Exercise: the biaxial strain in the (0001) plane that gives Ga3InSbN3 (P3m1) a chosen density

Problem: for Ga3InSbN3 (P3m1), which biaxial strain in the (0001) plane brings the density to 6.55 g/cm³ within 0.01 g/cm³? Each trial is a GFN1-xTB calculation in tblite. The available settings are limited to -1.5, -1, -0.5 and 0 %.

At 0 %, the first run gives 6.50 g/cm³. Because stretching a crystal usually lowers its density, a result that is too low calls for -1 % next. It gives 6.59 g/cm³. Drawing a straight line through the last two points puts the target near -0.56 %. We run the nearest setting, -0.5 %, and get 6.54 g/cm³. Close enough to 6.55 g/cm³, within the tolerance. Done.